This entry records the search for the share of Ni replaced by Pt at which the bulk modulus of Ta2Ni (I4/mcm) reaches 196.04 GPa, within 2.00 GPa. Each run is an EAM calculation performed in LAMMPS. Calculations are available only at the following settings: 0, 25, 50, 75 and 100 %.

A first calculation at 50 % returns 170.60 GPa.

As the result falls short of the target and the direction of change is not yet known, a further run follows at 25 %, giving 167.93 GPa.

Since the value moved away from the target, the next setting, 100 %, is chosen on the other side. The result is 195.09 GPa.

At 100 % the result, 195.09 GPa, lies within the tolerance of the target, and the search ends after three runs.